# Searching crystals that contain arsenic for a given maximum zone-centre phonon frequency without LO shift

This entry searches 12 crystals that contain arsenic for one with a maximum zone-centre phonon frequency without LO shift of 225.23 cm⁻¹, within 20.00 cm⁻¹. Each candidate is calculated in turn with PBE+D3(BJ) in the unnamed plane-wave code. From earlier calculations, the candidates have the following values of volume per atom.

```
candidate	volume per atom (Å³)
As4S3O3 (C2)	20.12
InBAsN (P-6m2)	17.97
AlBAsN (P-6m2)	14.92
LiAsF4 (C2/m)	13.13
Sb2As2Te3S3 (C2/m)	25.52
Hg2AsI (R3m)	33.83
CuAsBr4 (C2/m)	26.00
SiGe5AsP5 (Cm)	20.08
As2Te3 (C2/m)	27.45
As2S3 (C2/m)	20.49
As2Se3 (C2/m)	22.90
SrPbAsBr (Pmm2)	42.22
```

Earlier results for crystals that contain arsenic show that those with a larger volume per atom mostly have a lower maximum zone-centre phonon frequency without LO shift, which helps guide the choice.

First up is As2Te3, with a result of 190.11 cm⁻¹. That is below the target. Next comes CuAsBr4, with a smaller volume per atom of 26.00 Å³, and it gives 221.68 cm⁻¹. The result falls within the tolerance, so this crystal is the answer and no more candidates need checking.